# Which of the crystals of space group R-3 that contain fluorine has the band gap we are after

Here is the search for a band gap of 5.53 eV, within 0.20 eV, among 9 crystals of space group R-3 that contain fluorine. Each candidate was calculated in turn with PBEsol in SIESTA.

From calculations done before, the formation energy of each candidate is as follows:

```
candidate  formation energy (eV/atom)
TiZnF6                         −3.134
VOF                            −2.576
MnCoF6                         −2.306
CsNbF6                         −3.295
AlInF6                         −3.048
MnFeF6                         −2.427
SiPbF6                         −2.925
TiMnF6                         −3.255
MnNiF6                         −2.301
```

Among crystals of space group R-3 that contain fluorine, a higher formation energy has mostly gone with a smaller band gap in earlier results. That steered which candidate I picked next.

Starting with VOF, I got a band gap of 0.00 eV.

The value was below the target. Going to a lower formation energy meant CsNbF6, at −3.295 eV/atom, which gave 5.48 eV.

This one fits, and the search ended after two runs.